We want to find, among 17 crystals of space group Pmm2, one whose maximum zone-centre phonon frequency without LO shift is 567 cm⁻¹ to within 20 cm⁻¹. Each candidate is calculated in turn with PET-OMat-S in UPET. Earlier calculations give the mean nearest-neighbour distance for every candidate, as listed in the following table.

| candidate | mean nearest-neighbour distance (Å) |
|---|---|
| Zn3Ag3Pb2 | 2.8290 |
| Zr2HfVN4 | 2.2059 |
| Cd3HgSe2S2 | 2.6125 |
| CoCu2Pt2Rh | 2.6045 |
| CuAuPdSn | 2.7720 |
| TaGaCd2P4 | 2.4233 |
| Ta3NbP4 | 2.5433 |
| Si2Sn3Pb3 | 2.7752 |
| Al3Ni3Ru2 | 2.4926 |
| Al4SbPN2 | 2.1472 |
| HfCrN2 | 2.1427 |
| CuAuPtRu | 2.6820 |
| TiAlSb2O6 | 1.9257 |
| AlGa3P3N | 2.2334 |
| YHf2V | 3.0137 |
| CoCuPdSn | 2.7017 |
| Al4Co2RhRu | 2.4998 |

The choice is guided by a trend seen in earlier results for crystals of space group Pmm2: a larger mean nearest-neighbour distance mostly comes with a lower maximum zone-centre phonon frequency without LO shift. The search opens with YHf2V, whose maximum zone-centre phonon frequency without LO shift is 160 cm⁻¹. The result is too low. Following the rule of thumb, we pick AlGa3P3N, which has a smaller mean nearest-neighbour distance of 2.2334 Å, and obtain 486 cm⁻¹. From a linear estimate based on the last two candidates, a mean nearest-neighbour distance of about 2.0395 Å should meet the target. The nearest remaining crystal is HfCrN2, with 2.1427 Å, and its result is 615 cm⁻¹. A straight line through the last two results puts the target at a mean nearest-neighbour distance of about 2.1764 Å. Of the remaining candidates, Al4SbPN2 comes nearest with 2.1472 Å, and it gives 570 cm⁻¹. That settles the search: this crystal is the one that was looked for.